### The biaxial strain in the (0001) plane at which CuRh (WC type) reaches a target Fermi velocity

We sought the biaxial strain in the (0001) plane at which the Fermi velocity of CuRh (WC type) reaches 2.68 ×10⁵ m/s, within 0.02 ×10⁵ m/s, using PBEsol calculations in FLEUR. No setting other than -2, -1, 0, +1 and +2 % is accessible to the calculations.

A first calculation at +2 % yielded 2.48 ×10⁵ m/s. The search began at an extreme setting. That run gave a value below the target. All remaining candidates therefore lie on one side. The next run, at 0 %, gives 2.60 ×10⁵ m/s. Drawing a straight line through the last two results gives about −1.3 % for the target. The closest setting available, −1 %, gave 2.69 ×10⁵ m/s. This lies within the tolerance of the target value. No further runs are needed.

A complete record of the runs, in the order in which they were made, is given in the table below.

\begin{tabular}{lr}
\hline
strain (\%) & mean Fermi velocity (×10⁵ m/s) \\
\hline
2 & 2.48 \\
0 & 2.60 \\
-1 & 2.69 \\
\hline
\end{tabular}